The task is to find, among 11 point defects in crystals that contain hafnium, a crystal whose defect formation energy is 5.9 eV. A deviation of 0.3 eV is allowed. The calculations use PBE in VASP 6.6.1, one crystal after another.

The table lists the maximum shift of a host atom for each candidate. These values come from earlier calculations.

```
candidate  crystal structure                                               defect  max. shift of a host atom (Å)
HfTaAlC                P-3m1                  Al-on-Ta antisite, cell of 32 atoms                           0.04
HfSnO4                  Cmmm  O vacancy (next to 1 Hf and 2 Sn), cell of 23 atoms                           0.15
Hf4C3N                  R-3m      N-on-C antisite (site 2 of 2), cell of 32 atoms                           0.02
ZrHfTi2O8               Cmm2            O vacancy (site 4 of 4), cell of 23 atoms                           0.29
ZrHfTiN3                P3m1  N vacancy (next to 3 Hf and 3 Ti), cell of 23 atoms                           0.08
Hf3NbN4                Pm-3m                  Hf-on-Nb antisite, cell of 32 atoms                           0.04
Hf2Ta3C5                C2/m           Ta vacancy (site 2 of 2), cell of 29 atoms                           0.12
ZrHfPb2O6                R3m            O vacancy (3-fold site), cell of 29 atoms                           0.45
ZrHfN2              I4_1/amd                         Zr vacancy, cell of 31 atoms                           0.09
HfTi2CN2              I4/mmm                  Hf-on-Ti antisite, cell of 30 atoms                           0.07
Zr2HfCN2                Immm                          C vacancy, cell of 29 atoms                           0.09
```

What do earlier results tell us? For point defects in crystals that contain hafnium, the defect formation energy is mostly higher when the maximum shift of a host atom is larger. We pick candidates with this in mind.

For the Al-on-Ta antisite in HfTaAlC, the first candidate, we get 1.8 eV.

The value falls short of the target. Next is the O vacancy in ZrHfTi2O8, with a larger maximum shift of a host atom, namely 0.29 Å. The calculation gives 5.7 eV.

This is the crystal sought. We found it after two runs.